HfTi3O8 (Immm): setting the lattice parameter c by share of Ti replaced by Sn

Calculations with MACE-MPA-0+D3(BJ), run in MACE, are used to find the share of Ti replaced by Sn at which HfTi3O8 (Immm) has a lattice parameter c of 6.8214 Å to within 0.0100 Å. No settings other than 0, 33.3, 66.7 and 100 % are available for calculation.

A first run at 33.3 % yields 6.6954 Å.

The value is too low. With only one run the direction is unknown, so a second run follows at 100 %, giving 6.8156 Å. This meets the target: 6.8156 Å at 100 %, after two runs.